This section searches 12 crystals of space group P-3m1 for a density of states near the Fermi level of 0.448 states/eV per atom, with a tolerance of 0.030 states/eV per atom. Each candidate is calculated in turn with r2SCAN using the unnamed plane-wave code. The crystal structures used in these calculations had previously been relaxed with PBE. Each candidate's mean atomic mass is known in advance and appears in the following table.

```
candidate   mean atomic mass (u)
PdPt2                      165.5
NiPd5                       98.5
MgCu2SiSe4                  61.9
ZrTi2C3                     37.2
PdPtTe2                    139.2
LiAuB2C2                    41.6
CuAuPd2Sn2                 118.5
BaCaGa4P4                   58.0
MnPtTe2                    126.3
Fe2Pd                       72.7
HfCdCu2O4                   60.2
Mn3CdTe4                    98.5
```

The choice of candidates is guided by earlier results for crystals of space group P-3m1, in which a higher mean atomic mass mostly coincides with a higher density of states near the Fermi level. The first candidate is Fe2Pd, with a density of states near the Fermi level of 0.893 states/eV per atom. To bring the value down, the next candidate is ZrTi2C3, with a lower mean atomic mass of 37.2 u. Its result is 0.133 states/eV per atom. A straight line through the previous two results reaches the target at a mean atomic mass of about 51.9 u. Calculating BaCaGa4P4, the closest remaining candidate at 58.0 u, gives 0.026 states/eV per atom. The value for BaCaGa4P4 departs from the expected trend and moves away from the target. This shows that the mean atomic mass is not the sole influence. The search continues. Because the result is too low, MgCu2SiSe4 is calculated next. Its mean atomic mass of 61.9 u is higher, and it yields 0.446 states/eV per atom. The crystal therefore meets the requirement, and no further candidate is examined.